Among 15 crystals of three elements, we seek a minimum direct gap of 1.3 eV, within 0.1 eV. Each trial is one HSE06@PBE calculation in GPAW. A separate method, rev-vdW-DF2, was used to relax the structures first.

The mean atomic mass of each candidate is already known:

| candidate | structure | mean atomic mass (u) |
|---|---|---|
| CdPbSe2 | P3m1 | 119.4 |
| SnPb3I8 | P3m1 | 146.3 |
| Mo4Se7S | Pm | 80.7 |
| WTeSe | Pnnm | 130.1 |
| CaGeCl4 | P4/nmm | 42.4 |
| Pb3SO6 | P2_1/m | 75.0 |
| ZnSnO2 | P4/nmm | 54.0 |
| CaSn3O4 | Cm | 57.5 |
| GeSnS2 | P4/nmm | 63.9 |
| AlBN2 | P-62m | 16.5 |
| InB7N8 | Cmm2 | 18.9 |
| PbSeO3 | P2_1/m | 66.8 |
| Ga2Cd2O5 | P-3m1 | 49.4 |
| Sn3Se2S4 | P3m1 | 71.4 |
| ZrGeTe4 | Cmc2_1 | 112.4 |

Earlier results for crystals of three elements show mean atomic mass and minimum direct gap mostly moving in opposite directions: a higher mean atomic mass, a smaller minimum direct gap. The next candidate is chosen accordingly.

We start with CdPbSe2: 1.6 eV. To bring the value down, we choose a higher mean atomic mass. WTeSe has 130.1 u and gives 1.3 eV. The search ends here: this crystal is the one sought, after two runs.